**Matching a set bulk modulus within crystals that contain chromium**

This entry identifies which of 12 crystals that contain chromium has a bulk modulus of 219.72 GPa, within 9.00 GPa. It calculates the bulk modulus for one candidate at a time with SevenNet-0 in SevenNet 0.13.0. Each candidate already has a calculated volume per atom from earlier work, listed here:

```json
[
  {"candidate": "LaCrO3 (P6_3/mmc)", "volume per atom (Å³)": 14.6},
  {"candidate": "CrW2MoN4 (P-3m1)", "volume per atom (Å³)": 9.9},
  {"candidate": "MnZnCrAl9 (P-6m2)", "volume per atom (Å³)": 15.3},
  {"candidate": "Ta2CrC3 (Immm)", "volume per atom (Å³)": 10.6},
  {"candidate": "TiCrB3 (Cmcm)", "volume per atom (Å³)": 8.7},
  {"candidate": "CrPdSb2 (P-3m1)", "volume per atom (Å³)": 21.0},
  {"candidate": "TiV2CrO8 (C2/m)", "volume per atom (Å³)": 12.4},
  {"candidate": "NbCrO4 (Cmcm)", "volume per atom (Å³)": 13.3},
  {"candidate": "CrMo2B12 (Immm)", "volume per atom (Å³)": 8.3},
  {"candidate": "CrWMo2N4 (P-3m1)", "volume per atom (Å³)": 9.9},
  {"candidate": "LaCrPO (P4/nmm)", "volume per atom (Å³)": 17.2},
  {"candidate": "CrFeO3 (R3c)", "volume per atom (Å³)": 10.4}
]
```

Earlier results for crystals that contain chromium show that those with a larger volume per atom mostly have a lower bulk modulus. This guides the choice of candidates.

The first result, for LaCrO3, is 135.38 GPa. The result falls short of the target. The search moves to a smaller volume per atom and takes TiV2CrO8 (12.4 Å³), which gives 81.19 GPa. Against the rule of thumb, TiV2CrO8 lands further from the target. The volume per atom is not all that counts. Since the value lies below the target, the search picks CrMo2B12, whose volume per atom of 8.3 Å³ is smaller. It gives 247.34 GPa. By a linear estimate, the target corresponds to a volume per atom of about 9.0 Å³. Of the candidates left, TiCrB3 with 8.7 Å³ comes closest and returns 225.96 GPa. This crystal meets the target of 219.72 GPa, so no further candidate follows.